# Tuning the density of SnO (Pmn2_1) by biaxial strain in the (100) plane

To find the biaxial strain in the (100) plane that brings the density of SnO (Pmn2_1) to 5.992 g/cm³ (within 0.008 g/cm³), a series of r2SCAN+D3(BJ) calculations was run in VASP. Runs are available only at -1.5, -1, -0.5 and 0 %.

First, at 0 %: 5.829 g/cm³. So far the value is too low, and stretching a crystal usually lowers its density. On that basis -0.5 % is next. Outcome: 5.879 g/cm³. A straight line through the last two runs reaches the target at about -1.63 %. The nearest available setting is -1.5 %, which gives 5.989 g/cm³. That meets the target: at -1.5 %, the result is 5.989 g/cm³, after three runs in total.